Using PBE in VASP 6.6.1, we determine the pressure at which TaNb2N3 (C2/m) attains a density of 10.45 g/cm³, to within 0.01 g/cm³. We compute this quantity only at 0, 2.5, 5 and 7.5 GPa.

The search begins at 2.5 GPa, which yields 10.54 g/cm³.

So far the value is too high. The known trend that pressure raises the density points toward 0 GPa, and the run there produces 10.45 g/cm³. The result meets the tolerance, and no further runs are needed.